**Finding the biaxial strain in the (100) plane for a target strain normal to the plane in TiPdSi2 (P2_1/m)**

The task is to find the biaxial strain in the (100) plane that gives TiPdSi2 (P2_1/m) a strain normal to the plane of 1.9 %. The result may differ from the target by 0.2 %. Each run uses PBE in VASP. The only settings that can be computed are -1.6, -0.8, +0.8 and +1.6 %.

A first calculation at +1.6 % yields −1.6 %. At this point the value is too low. The relevant fact is that a crystal that is stretched in a plane usually gets thinner across it. This points to +0.8 % as the next setting. The run gives −0.8 %. A straight line through the last two runs reaches the target at about −1.90 %. The nearest available setting is −1.6 %. It gives 1.8 %. The result falls inside the tolerance. The search is complete.